### NbWMo2 (Cmm2): finding the strain along [100] under uniaxial stress that gives a target transverse strain

The aim is to find the strain along [100] under uniaxial stress at which the transverse strain of NbWMo2 (Cmm2) reaches -0.778 %, within 0.080 %. Calculations with PET-OMat-S in UPET 0.3.1 are used to answer this. Only the settings -3, -1.5, +1.5 and +3 % were available for the runs.

At +1.5 %, the first calculation gives a value of -0.411 %. At this point the result is too high. It is known that a crystal that is stretched in one direction usually shrinks across it. This points the search toward +3 %, where the value is -0.808 %. This meets the target of -0.778 % within the tolerance, so the search stops after two runs. By interpolation between the results, a value of exactly -0.778 % corresponds to about +2.89 %.